The question here is at which share of Ca replaced by Mg the volume per atom of CaF2 (fluorite) reaches 11.5 Å³, within 0.2 Å³. Calculations with PBEsol in Quantum ESPRESSO 7.5 answer it. Keep in mind that we can only run the calculations at 0, 25, 50, 75 and 100 %, so the answer has to be one of those settings.

I started at 100 %, which gives 10.0 Å³.

Starting at an extreme setting has a useful consequence here: the value was too low, so every remaining candidate lies on the same side. The next run used 75 % and returned 10.8 Å³.

The last two points, joined by a straight line, hit the target at about 53 %. The nearest setting to that is 50 %, which comes out at 11.6 Å³.

Since this is within the tolerance, the search is finished, with three runs in total.